To find which of 9 crystals that contain silicon comes within 0.1 GPa of an estimated Vickers hardness of 7.7 GPa, I ran LDA in CP2K 2026.2 for one candidate at a time.

For each candidate, the bulk modulus is known from previous calculations:

```
candidate        bulk modulus (GPa)
SiGe (Pmm2)                   85.63
SiGe2Sn (Pmm2)                68.04
SiSn (R-3m)                   59.39
Si6GeSn (Cm)                  85.57
SiGe (R-3m)                   85.42
Si3GeSn2 (Imm2)               71.11
Si3Ge5 (P-43m)                82.56
Si5Ge3 (Amm2)                 80.53
SiC7 (P-43m)                 361.94
```

Earlier results for crystals that contain silicon show that those with a higher bulk modulus mostly have a higher estimated Vickers hardness. I used this to choose the candidates.

For SiGe (R-3m), the first candidate, the result is 9.3 GPa. That is too high, so the next candidate has a lower bulk modulus: Si5Ge3, at 80.53 GPa. It gives 6.6 GPa. The value is too low, so a higher bulk modulus is needed. Si3Ge5, at 82.56 GPa, gives 9.1 GPa. After three runs, I have stopped the search with nothing found. The results and the search rule put the bulk modulus of the wanted crystal between 80.53 GPa and 82.56 GPa, with 7.7 GPa as the aim, but no candidate left untried lies in that interval. The closest was Si5Ge3, with 6.6 GPa.